## Search over biaxial strain in the (001) plane for a given maximum zone-centre phonon frequency without LO shift of GaCuSiO4 (Cc)

At which biaxial strain in the (001) plane does the maximum zone-centre phonon frequency without LO shift of GaCuSiO4 (Cc) come to 946.7 cm⁻¹, within 0.5 cm⁻¹? Calculations with PBE in the unnamed code are used to answer this. Results can be obtained for -1.5, 0, +1.5 and +3 %, and for no setting in between or beyond.

At 0 %, the first calculation gives 952.5 cm⁻¹. This is above the target, and one run does not show which direction lowers it, so a second run is made at -1.5 %. It gives 957.0 cm⁻¹. A straight line through the last two runs reaches the target at about +1.9 %. The nearest available setting is +1.5 %, which gives 949.0 cm⁻¹. The linear estimate from the last two runs is about +2.4 %. The closest setting that can be run is +3 %, and it gives 946.9 cm⁻¹. This is within the tolerance, and the search ends here.